## Biaxial strain in the (0001) plane as a control on the density of MgAl2SnO6 (P-3m1)

This section traces a search for the biaxial strain in the (0001) plane at which the density of MgAl2SnO6 (P-3m1) equals 4.337 g/cm³, within 0.005 g/cm³, based on PBE+D3(BJ) calculations performed in GPAW 26.7.0. It should be kept in mind that the calculations were restricted to -3, -2, -1 and 0 %.

The first run, at 0 %, gives 4.308 g/cm³. The current value is too low, and the physics offers a clear guide here: stretching a crystal usually lowers its density. Following this, the search turns to −2 %, where the value is 4.371 g/cm³. From a linear estimate based on the last two runs, the target should lie near −0.9 %. A run at the nearest available setting, −1 %, gives 4.334 g/cm³. This meets the target of 4.337 g/cm³ within the tolerance, which concludes the search after three runs.